Using PBE in Quantum ESPRESSO, the density was computed candidate by candidate to find, among 12 crystals of space group I4/mmm, one at 6.150 g/cm³ within 0.300 g/cm³. For all candidates, the mean atomic mass was available beforehand and is listed below.

| candidate | mean atomic mass (u) |
|---|---|
| Na2HgO2 | 56 |
| LaCu2Ge2 | 82 |
| Hf2Pd | 154 |
| MnAl4Ag | 45 |
| Ge5Te4S | 91 |
| Zr7HfN8 | 58 |
| PbSb2As2O9 | 53 |
| HfTi2C3 | 52 |
| LiHf2 | 121 |
| TaCo2W2 | 133 |
| Co2PdSi6 | 44 |
| Ge2SnTe3 | 108 |

The selection relied on a trend observed earlier for crystals of space group I4/mmm: where the mean atomic mass was higher, the density was mostly higher as well.

The calculation for Ge5Te4S, the first candidate, yielded 5.798 g/cm³.

Since the value fell short of the target, the next candidate was chosen with a higher mean atomic mass. The calculation for Ge2SnTe3 (108 u) yielded 6.139 g/cm³.

This crystal was accordingly the one sought, and no further candidates were examined after two runs.